## Selecting from crystals that contain arsenic by c-axis lattice thermal conductivity at 300 K

Which of 12 crystals that contain arsenic has a c-axis lattice thermal conductivity at 300 K of 32 W/(m K), within 1 W/(m K)? We calculate the c-axis lattice thermal conductivity at 300 K with PET-MAD-S 1.6 in UPET, one candidate at a time.

The table lists the Debye temperature of every candidate, taken from earlier calculations.

```
candidate,structure,elastic Debye temperature (K)
In7Sb6As,R3m,200.54
Al3B2As3P2,R3m,516.96
In7Sb2As4P,R3m,223.17
B3SbAsP,P3m1,630.61
Al2SbAs,P3m1,317.19
In3SbAsP,P3m1,228.39
Al3SbAsP,P3m1,364.79
Al3Sb2As,I-4m2,308.44
Ga3SbAsP,P3m1,315.95
K4ZnAs2,R-3m,194.55
Al4AsP3,P-4m2,491.10
In5SbAsP3,R3m,246.87
```

Earlier results for crystals that contain arsenic show a trend: the Debye temperatures and c-axis lattice thermal conductivities at 300 K mostly rise together. This trend steers the choice of the next candidate.

For In7Sb2As4P, the first candidate, the calculation gives 9 W/(m K).

Since the value is too low, we choose Al2SbAs, whose Debye temperature is higher at 317.19 K. Its result is 32 W/(m K).

That is within the tolerance, so this crystal is the one sought. The search stops here.